The question is which of 10 crystals that contain molybdenum has a Fermi velocity of 6.874 ×10⁵ m/s, within 0.100 ×10⁵ m/s. The Fermi velocity is calculated for one candidate at a time with PBE+D3(BJ) in GPAW 26.7.0. The volume per atom of each candidate is known from earlier calculations and is listed below.

```
candidate    structure  volume per atom (Å³)
MoN        zinc blende                12.251
ZrMoPI            Pmm2                20.480
ZrMoPCl           Pmm2                16.791
MoN            WC type                 9.929
MoN          NiAs type                 9.806
MoSe2        CdI2 type                19.462
ZrMoPBr           Pmm2                18.457
Mo2N              R-3m                11.755
MoAsI              R3m                21.346
MoAs2           I4/mmm                15.674
```

Earlier results for crystals that contain molybdenum show that those with a larger volume per atom mostly have a lower Fermi velocity. This guides the choice of the next candidate.

1. The calculation for MoAs2, the first candidate, gives 5.525 ×10⁵ m/s.
2. The value falls short, so I move to Mo2N, where the volume per atom is smaller (11.755 Å³). It gives 4.058 ×10⁵ m/s.
3. Mo2N does not follow the rule of thumb: its result moved away from the target. So volume per atom is not the whole story. The search goes on. Since the value is too low, a smaller volume per atom is needed. MoN (NiAs type) has 9.806 Å³ and gives 6.875 ×10⁵ m/s.

This is the crystal that was looked for, so the search ends here.